**Target in-plane stress of SiC (P6_3mc): scan over biaxial strain in the (0001) plane**

The task was to find the biaxial strain in the (0001) plane at which the in-plane stress of SiC (P6_3mc) reached 12.9 GPa, within 1.0 GPa. This was answered with calculations using PBE in VASP 6.6.1. Only the settings -2.4, -1.2, +1.2 and +2.4 % were accessible to the calculations.

The first run, at −2.4 %, gave −15.4 GPa.
So far the value had been too low. It is established that more stretching needs more tensile stress, so −1.2 % was chosen for the next run, and it gave −7.3 GPa.
The change was in the right direction but too small, so we went on to +1.2 % and obtained 6.6 GPa.
From the last two runs, a linear estimate placed the target near +2.3 %. We used the closest available setting, +2.4 %, and obtained 12.6 GPa.
With this result inside the tolerance, the search was complete after four runs.